**Matching a target effective electron mass within crystals of three elements**

The aim is to identify, among 14 crystals of three elements, a crystal with an effective electron mass of 0.43 mₑ within 0.01 mₑ, calculating the effective electron mass of one candidate after another with rSCAN in Quantum ESPRESSO. Structural relaxation was done separately, with r2SCAN, prior to the calculations reported here.

Earlier calculations give the minimum direct gap of each candidate, as listed in the table below.

```
candidate                  minimum direct gap (eV)
Zn3CdO4 (Amm2)                                 0.7
Al5BN6 (P3m1)                                  4.5
KTaO3 (cubic perovskite)                       2.9
BaLi2O2 (I4_1/amd)                             3.3
YAl3N4 (Pm-3m)                                 2.1
B2PN (P3m1)                                    1.0
ScAl3N4 (Pm-3m)                                2.6
BaAu2O2 (I4_1/amd)                             2.0
MgZnO2 (P3m1)                                  2.3
CaTiO3 (Imma)                                  2.8
Cs2PtC2 (P-3m1)                                1.4
BaClF (P4/nmm)                                 6.0
CaTiO3 (cubic perovskite)                      2.9
RbAgCl2 (P-3m1)                                3.1
```

Among crystals of three elements, a larger minimum direct gap has generally gone together with a larger effective electron mass in earlier results, which helps to decide which candidate to try.

The first candidate is ScAl3N4, with a calculated effective electron mass of 0.40 mₑ.

That is too low, so a crystal with a larger minimum direct gap is chosen next: KTaO3, whose minimum direct gap is 2.9 eV. It gives 0.40 mₑ.

As the result is too low, the search moves to a larger minimum direct gap and takes RbAgCl2 (3.1 eV), which comes out at 0.37 mₑ.

With RbAgCl2 the value went the wrong way, despite what the minimum direct gap suggested, so more than the minimum direct gap is at work here. Further candidates follow. Since the result lies below the target, the next candidate should have a larger minimum direct gap. The crystal BaLi2O2, with 3.3 eV, gives 0.44 mₑ.

The result lies within the allowed deviation from the target, and this crystal ends the search.